# On the share of In replaced by Al required for a prescribed lattice parameter a of In2PO5 (P-1)

This section determines the share of In replaced by Al at which the lattice parameter a of In2PO5 (P-1) equals 4.74 Å to within 0.03 Å, using PBEsol calculations in VASP 6.6.1. Calculations can be carried out only at 0, 25, 50, 75 and 100 %.

At 50 %, the first calculation yields 4.94 Å. The value exceeds the target. Since one run does not indicate the direction of change, a second calculation is made at 0 %. It gives 5.26 Å. The straight line through the two most recent results meets the target at roughly 81 %. At 75 %, the nearest setting that can be used, the calculation gives 4.83 Å. From a linear estimate based on the last two runs, the target lies at about 91 %. The next run is therefore made at 100 %, the nearest available setting, and gives 4.74 Å. With this result inside the tolerance, the search ends.